Using PET-OMat-S in UPET 0.3.1, the strain along [010] under uniaxial stress was adjusted from run to run to bring the transverse strain of Ti2W5 (C2/m) to -0.233 %, within 0.050 %. The available settings are limited to -1.6, -0.8, +0.8 and +1.6 %.

Starting at +1.6 %, the value obtained is -0.530 %. The current value is too low, and a crystal that is stretched in one direction usually shrinks across it. The search therefore continued with -0.8 %, which produced 0.273 %.

A straight line through the last two runs reaches the target at about +0.71 %. The nearest available setting is +0.8 %, which gives -0.267 %. The value is accepted, being within the tolerance, and the search ends.